Calculations with rVV10 in VASP 6.6.1 determine the formation energy of 14 crystals that contain molybdenum, one at a time, until one comes to −2.126 eV/atom, within 0.070 eV/atom.

Below is the mean nearest-neighbour distance of each candidate, taken from earlier calculations.

```
candidate   structure  mean nearest-neighbour distance (Å)
MoSe2       CdI2 type                                 2.59
TiMoTe4         P-6m2                                 2.79
PtMoSe4         P-6m2                                 2.60
W3MoTe8         P-6m2                                 2.77
VMoI6           P-31m                                 2.79
TaMo2CN2        P-6m2                                 2.22
HfMoTe4            Pm                                 2.84
CrMoO6             Pm                                 1.72
Ti2MoSe2S4       P3m1                                 2.47
WMoS4           P-6m2                                 2.44
CuIrWMo          Pmm2                                 2.73
MoO3           P2_1/m                                 1.78
NbVMo2S8        P-6m2                                 2.44
TaMoTe2S2        P3m1                                 2.59
```

The choice among crystals that contain molybdenum is guided by earlier results. Within crystals that contain molybdenum, a larger mean nearest-neighbour distance mostly comes with a higher formation energy.

For VMoI6, the first candidate, the formation energy comes out as −0.692 eV/atom. With the value too high, the next candidate is MoO3, with a smaller mean nearest-neighbour distance (1.78 Å). It yields −2.110 eV/atom. The search ends with this crystal, which meets the target of −2.126 eV/atom after two runs.